I searched for the thickness of a film with (110) faces at which the mean nearest-neighbour distance of InP (zinc blende) is 2.561 Å, give or take 0.002 Å, using PBE in GPAW. Only 4.2, 8.4, 12.6 and 16.8 Å are available as settings for these runs.

Starting at 12.6 Å, the calculation gave 2.555 Å.
It came out too low. To find out which way to go, I ran 16.8 Å as well and got 2.560 Å.
With that, the target of 2.561 Å is met within the tolerance, and the search is done.